### Screening crystals that contain selenium for a crystal with a given minimum direct gap

Which of 10 crystals that contain selenium has a minimum direct gap of 0.95 eV, within 0.10 eV? We calculate the minimum direct gap one candidate at a time with G0W0@PBE in VASP. All structures used here come from a prior relaxation with PBEsol. Below, each candidate appears with its mean atomic mass, which is already known.

```
candidate     structure  mean atomic mass (u)
Na2Li2TeSe          R3m                 44.41
Al2Se3               Cc                 58.18
ZnCdTeSe           Pmm2                 96.09
GePbSeS             R3m                 97.72
MgPbSeS             R3m                 85.63
Ga4SeS3              Pm                 56.76
BeSe        zinc blende                 43.99
SiSe2            P3_121                 62.01
MgZnSe2           P-4m2                 61.91
MgGaSe2I           P2/m                 75.77
```

Among crystals that contain selenium, a higher mean atomic mass has mostly gone with a smaller minimum direct gap in earlier results, and this guides which candidate we try.

The first candidate is GePbSeS, with a minimum direct gap of 0.24 eV. That's too low, so next is a crystal with a lower mean atomic mass: MgPbSeS, at 85.63 u. It gives 1.72 eV. A linear estimate based on the last two results gives a mean atomic mass of about 91.92 u. The closest remaining candidate, ZnCdTeSe with 96.09 u, gives 1.27 eV. The search comes up empty this time. Every result so far, together with the rule we followed, points to a mean atomic mass between 96.09 u and 97.72 u for the wanted crystal. Yet no untried candidate has a value in that window. ZnCdTeSe came closest, with 1.27 eV.